## Finding a crystal among crystals of space group P4/mmm that has the wanted elastic constant C11

To find an elastic constant C11 of 100.6 GPa within 10.0 GPa among 9 crystals of space group P4/mmm, we calculated the candidates one at a time with PBEsol in the unnamed plane-wave code. From earlier calculations, the candidates have the following values of volume per atom:

\begin{tabular}{lr}
\hline
candidate & volume per atom (Å³) \\
\hline
NbAlCu2 & 13.6 \\
Al2CuRh3 & 12.9 \\
CdPbSeS & 24.2 \\
TiCrCN & 8.9 \\
CaTi2SnO6 & 11.6 \\
TaVW2 & 15.4 \\
TaAlPt2 & 15.1 \\
VAu3 & 16.1 \\
AlRh2W & 13.8 \\
\hline
\end{tabular}

Since earlier results for crystals of space group P4/mmm show a larger volume per atom mostly going with a lower elastic constant C11, the search follows that pattern when choosing candidates.

The search begins with Al2CuRh3, at 314.9 GPa.

The result is above the target, so the next candidate should have a larger volume per atom. VAu3, with 16.1 Å³, comes out at 212.1 GPa.

Too high. We move to a larger volume per atom and try CdPbSeS (24.2 Å³), which gives 93.8 GPa.

That fits, so the search stops with this crystal.